**Finding the right strain along [110] under uniaxial stress for a chosen transverse strain in TiNb2N3 (I4/mmm)**

The aim is to find the strain along [110] under uniaxial stress that gives TiNb2N3 (I4/mmm) a transverse strain of -0.380 %, within 0.040 %. This is worked out with a series of calculations using PET-OMat-S in UPET. Only -2, -1, +1 and +2 % are available as settings for the runs.

The first run, at -1 %, gives 0.190 %. With the current value too high, we can use a simple physical fact. A crystal that is stretched in one direction usually shrinks across it. Following this, the search moves to +1 % and obtains -0.199 %.

The linear estimate from the last two runs is about +1.9 %. The nearest setting to that is +2 %, and the run there gives -0.382 %. At +2 % the value is -0.382 %, close enough to -0.380 %. The search took three runs.